Which of 16 films with (110) faces that contain selenium has an ionisation energy of 6.573 eV, within 0.080 eV? The ionisation energy is calculated with HSE06@PBE in GPAW, one candidate at a time. Before these calculations, the structures were relaxed with PBEsol, which is not the method used here. The table below lists the band gap for each candidate, taken from earlier calculations.

```
candidate       crystal structure                     film  band gap (eV)
Zn5Se3S2(110)                   –   10 Å, S at the surface          2.830
Zn3Se2O(110)                    –   12 Å, O at the surface          1.407
Zn5Se3O2(110)                   –   10 Å, O at the surface          1.371
MgSe(110)             zinc blende                    6.3 Å          3.542
Pb5Te2Se3(110)               C2/m                    8.3 Å          1.441
Sn2SeS3(110)                 Imm2                   10.5 Å          1.490
Hg5Te3Se2(110)                  –  12 Å, Se at the surface          0.717
MgPbSe2(110)                    –   9 Å, Mg at the surface          1.749
GeSe2(110)                  I-42d                    8.1 Å          2.372
Sn3Se3S2O(110)                  –    8 Å, O at the surface          1.372
Zn3Se2S(110)                    –   12 Å, S at the surface          2.713
GeSnTeSe(110)                P4mm                   11.8 Å          0.845
ZnSe2(110)                   Pa-3                    8.8 Å          1.784
Rb2Se3(110)                Cmc2_1                   18.7 Å          1.596
ZnCdTeSe(110)                   –   9 Å, Se at the surface          1.992
Cd3Te2Se(110)                   –  14 Å, Se at the surface          1.692
```

For films with (110) faces that contain selenium, previous results indicate that the ionisation energy is mostly higher where the band gap is larger. Candidates are chosen accordingly. For the first candidate, Rb2Se3(110), the ionisation energy is found to be 4.528 eV. Since the result is too low, MgSe(110) is chosen next for its larger band gap of 3.542 eV. The result is 6.601 eV. This lies within the tolerance of the target, and the crystal is the one looked for. The search ends after two runs.